The question is at what shear strain between [010] and [100] the minimum direct gap of Cd10Se9S (Cm) equals 0.49 eV, give or take 0.01 eV. Each run is an optB88-vdW calculation in CP2K. Before the calculations, each structure was relaxed with PBEsol. Calculations can be done at 0, +1.5, +3 and +4.5 % and at no other setting.

At 0 %, the result is 0.55 eV.
We started at the end of the range, and the result came out too high. That leaves settings on one side only. Next is +1.5 %, which gives 0.52 eV.
The last two runs, joined by a straight line, point to about +3.0 %. So the next run is at +3 %, the nearest setting available, and it gives 0.49 eV.
That matches 0.49 eV within the tolerance, so no more runs are needed.